It was to be determined at which biaxial strain in the (100) plane the volume per atom of TiGa3 (I4/mmm) comes to 16.37 Å³ within 0.03 Å³. Calculations were performed with CP2K at the PBE level. Runs are available at -0.8, 0, +0.8 and +1.6 % only.

Initially, 0 % was used, and 16.05 Å³ was obtained. So far the result is too low. It is known that stretching a crystal usually gives it more volume. Accordingly, +0.8 % is chosen as the next setting, and 16.22 Å³ is obtained. The last two results, joined by a straight line, place the target at about +1.51 %. At +1.6 %, the nearest setting available, 16.39 Å³ was obtained. This lies within the tolerance, and the search is ended.